Dependence of the volume per atom of SiSn (wurtzite) on biaxial strain in the (0001) plane

The aim is to find the biaxial strain in the (0001) plane at which the volume per atom of SiSn (wurtzite) reaches 27.86 Å³, within 0.03 Å³. This is determined with PBE calculations in Quantum ESPRESSO. Runs are available at -0.5, 0, +0.5 and +1 % and at no intermediate or further settings.

A first run at −0.5 % results in 27.64 Å³. It is known that stretching a crystal usually gives it more volume. With the current value too low, this points to +0.5 % as the next setting. The run gave 28.11 Å³. The straight line through the two most recent results crosses the target at about −0.03 %. At 0 %, the nearest setting available, the result is 27.87 Å³. This meets the target within the tolerance. The search stops here, with three runs made in total.